### Screening point defects in crystals that contain zinc for a chosen maximum gap near the Fermi level

In this section I try to find which of 9 point defects in crystals that contain zinc has a maximum gap near the Fermi level of 1.832 eV to within 0.080 eV, calculating the maximum gap near the Fermi level of one candidate after another with LDA in Quantum ESPRESSO.

From earlier calculations, the distance to the site's neighbours is available for every candidate, as shown in the following table.

| candidate | crystal structure | defect | mean distance to neighbours (Å) |
|---|---|---|---|
| Li2ZnCdP2 | R3m | Al-doped, +2% biaxial strain in the (0001) plane, cell of 24 atoms | 2.468 |
| Zn3BeCd4Te8 | Pm | Ga-doped, cell of 32 atoms | 2.725 |
| MgZnO2 | R3m | Ag-doped, cell of 32 atoms | 2.149 |
| Mg3Zn5O8 | Pm | 10% Ga | 1.877 |
| MgZn4S5 | R3m | 20% I | 2.822 |
| CsZnBP2O8 | P-1 | As-doped, cell of 26 atoms | 1.709 |
| Zn2CdSe3 | P3m1 | Cl-doped, cell of 24 atoms | 2.611 |
| ZnS | P6_3mc | P-doped, cell of 32 atoms | 2.274 |
| Mg2ZnO3 | P-3m1 | 12.5% Al | 1.955 |

For point defects in crystals that contain zinc, earlier results indicate that a larger distance to the site's neighbours usually goes together with a smaller maximum gap near the Fermi level. This helped in deciding which candidate to try.

Starting with Cl-doped Zn2CdSe3, the maximum gap near the Fermi level comes out as 0.703 eV. This is too low, so the next candidate should have a smaller distance to the site's neighbours: P-doped ZnS, with a distance to the site's neighbours of 2.274 Å, which gives 1.842 eV. This value is sufficiently close to the target, so this crystal is the one the search was aiming for.